## Locating a crystal with a given band gap among crystals that contain tin

The search is among 12 crystals that contain tin. The target is a band gap of 2.92 eV, within 0.10 eV. Calculations are made singly, with WC in SIESTA.

Known values of mean atomic mass are given for all candidates in the following table.

| candidate | mean atomic mass (u) |
|---|---|
| GeSnTe2 (P4/mmm) | 111.63 |
| CsSnI3 (cubic perovskite) | 126.46 |
| Hf2SiSnO8 (Pm) | 52.65 |
| TiSn (P6_3mc) | 83.29 |
| SiGeSn2O8 (Pmmm) | 38.84 |
| InAu2Sn (P-6m2) | 156.87 |
| Ba3Ti2SnO9 (P4/mmm) | 51.36 |
| Si3SnO8 (C2/m) | 27.58 |
| ZrGe2SnO6 (P4/mmm) | 45.12 |
| Ni3Pd3Sn2 (Pm) | 91.59 |
| ScAuSn (half-Heusler) | 120.21 |
| MgSnN2 (P3m1) | 42.76 |

Among crystals that contain tin, a higher mean atomic mass has mostly been found together with a smaller band gap. The choice of candidates is guided by this.

A first calculation is made for TiSn. It gives 0.00 eV.

Too low a value is found. Next comes Si3SnO8, whose mean atomic mass is lower, at 27.58 u. The result is 2.89 eV.

With this crystal, the search is complete after two runs.